This part of the data set asks which of 10 crystals that contain zinc has a formation energy of -2.2251 eV/atom, within 0.0500 eV/atom. The formation energy is calculated for one candidate at a time with r2SCAN in VASP 6.6.1. The table below lists the mean nearest-neighbour distance of each candidate, taken from earlier calculations.

| candidate | mean nearest-neighbour distance (Å) |
|---|---|
| ZnCuN (half-Heusler) | 2.199 |
| Zn2Sn2SbAsP2 (P1) | 2.460 |
| LaZn (CsCl type) | 3.251 |
| ZnPt3O6 (Cmmm) | 2.016 |
| ZnSiO3 (Cm) | 1.736 |
| ZnHg5Te3Se3 (Cm) | 2.671 |
| ZnIn2S4 (I-4) | 2.385 |
| Sc4Zn2CuIr (R-3m) | 2.820 |
| ZnCdO2 (P3m1) | 2.021 |
| ZnSiN2 (Ima2) | 1.774 |

For crystals that contain zinc, the mean nearest-neighbour distance and the formation energy have mostly risen together in earlier results. Those with a larger mean nearest-neighbour distance tend to have a higher formation energy, and this guides the choice.

First, LaZn is calculated. Its formation energy is -0.3350 eV/atom. The last result is too high, so a crystal with a smaller mean nearest-neighbour distance is next: ZnPt3O6, whose mean nearest-neighbour distance is 2.016 Å. It gives -0.8715 eV/atom. To bring the result down, the search picks a crystal with a smaller mean nearest-neighbour distance: ZnSiO3 (1.736 Å). It gives -2.2160 eV/atom. With this result the search is complete. It took three runs in total.